Which biaxial strain in the (001) plane puts the volume per atom of TiAlCoAg (P4mm) at 14.48 Å³, within 0.02 Å³? Calculations with MACE-MPA-0 in MACE 0.3.16 settle it. Runs are only available at -3.6, -2.4, -1.2 and 0 %.

A first run at 0 % gives 14.62 Å³. So far the result is too high. Because stretching a crystal usually gives it more volume, the setting moves to -2.4 %, which gives 14.31 Å³. A linear estimate from the last two runs points to about -1.1 %, so I ran the nearest setting, -1.2 %: 14.47 Å³. This is within the tolerance, and the search is done.